Selecting from crystals with the Heusler structure that contain tin by lattice parameter a

We searched 14 crystals with the Heusler structure that contain tin for one with a lattice parameter a of 6.65 Å, to within 0.04 Å. Candidates were calculated one after the other with PBEsol in Quantum ESPRESSO. The table below lists the mean atomic mass of each candidate, which is already known.

| candidate | mean atomic mass (u) |
|---|---|
| LiNi2Sn | 60.8 |
| FeIr2Sn | 139.7 |
| InNi2Sn | 87.7 |
| YAg2Sn | 105.8 |
| FeRh2Sn | 95.1 |
| FeCo2Sn | 73.1 |
| LiAg2Sn | 85.3 |
| CoNi2Sn | 73.8 |
| Ag2AuSn | 132.9 |
| Cu2AgSn | 88.4 |
| NiAg2Sn | 98.3 |
| CuPd2Sn | 98.8 |
| YAu2Sn | 150.4 |
| HfCo2Sn | 103.8 |

The choice is guided by earlier results for crystals with the Heusler structure that contain tin: those with a higher mean atomic mass mostly also have a larger lattice parameter a.

1. For the first candidate, InNi2Sn, the calculation yields a lattice parameter a of 6.23 Å.
2. This is too low, so the next candidate should have a higher mean atomic mass. We chose Ag2AuSn, with a mean atomic mass of 132.9 u, which gives 6.66 Å.

The search is complete: this is the crystal being looked for.